Selecting from crystals that contain selenium by density of states near the Fermi level

We searched 13 crystals that contain selenium for one with a density of states near the Fermi level of 0.47 states/eV per atom, to within 0.02 states/eV per atom. Candidates were calculated one after the other with LDA in SIESTA. We did not relax the structures again. They had already been relaxed with r2SCAN.

Before the search, the mean atomic mass of each candidate was already available. It is listed below.

```
candidate	mean atomic mass (u)
Au3BiSe4 (C2/m)	139.5
Cu3Se2 (P-42_1m)	69.7
CuGe2Te2Se (Imm2)	90.5
ZnCu2PbSe4 (I-4)	89.4
Nb5Se3S (Cm)	81.5
CoCu2SnSe4 (I-42m)	77.6
Hf5Se3S (Cm)	129.0
Cu3SbSe4 (I-42m)	78.5
TiCoCu2Se4 (I-42m)	68.7
Bi2Se3 (R-3m)	131.0
NiSe (NiAs type)	68.8
HfCoCu2Se4 (I-42m)	85.0
Ti5Se3S (Cm)	56.5
```

For crystals that contain selenium, earlier results indicate that the density of states near the Fermi level is mostly lower where the mean atomic mass is higher. The choice of candidates follows this trend.

The search begins with Nb5Se3S. Its density of states near the Fermi level is 0.55 states/eV per atom. This is above the target, so we turned to CuGe2Te2Se, whose mean atomic mass of 90.5 u is higher. Its result is 0.48 states/eV per atom. The search is complete: this is the crystal being looked for.